Which of 11 crystals of space group C2/m comes to a bulk modulus of 39 GPa, within 1 GPa, is found by calculating the candidates one after another with PBE+D3(BJ) in GPAW.

Previous calculations have established the mean nearest-neighbour distance of every candidate. These values are collected in the following table.

| candidate | mean nearest-neighbour distance (Å) |
|---|---|
| PtSnS4 | 2.4284 |
| MgCdCl4 | 2.5380 |
| GeSeS | 2.4550 |
| NbBiBr8 | 2.6038 |
| CaCdCl4 | 2.6702 |
| BiBr3 | 2.8854 |
| CaCdBr4 | 2.8206 |
| InTe | 2.8685 |
| AlAgCl4 | 2.3925 |
| ZrHfSn2Se4S4 | 2.6103 |
| LiBiCl4 | 2.6249 |

The choice of candidates is guided by what earlier results show for crystals of space group C2/m: a larger mean nearest-neighbour distance usually comes with a lower bulk modulus.

The calculation for BiBr3, the first candidate, gives 11 GPa. This is too low, so the next candidate should have a smaller mean nearest-neighbour distance: GeSeS, with 2.4550 Å. It gives 39 GPa. With this, the target of 39 GPa is met within the tolerance, and the search among the crystals is over.